# Biaxial strain in the (001) plane needed for a chosen band gap in Si3GeO8 (C2)

The band gap of Si3GeO8 (C2) should come to 6.566 eV, give or take 0.004 eV. We vary the biaxial strain in the (001) plane and compute the band gap with HSE06@PBE in GPAW. The relaxed structures come from PBEsol. The available settings are -2, -1, 0, +1 and +2 %. No other settings can be run.

A first calculation at 0 % returns 6.550 eV.

That is too low. We need a second point to see the trend and choose +1 %. The result is 6.526 eV.

A linear estimate from the last two runs points to about -0.7 %. We run the nearest setting, -1 %, and get 6.567 eV.

The run at -1 % gives 6.567 eV, which meets the target of 6.566 eV. In all, three runs were needed.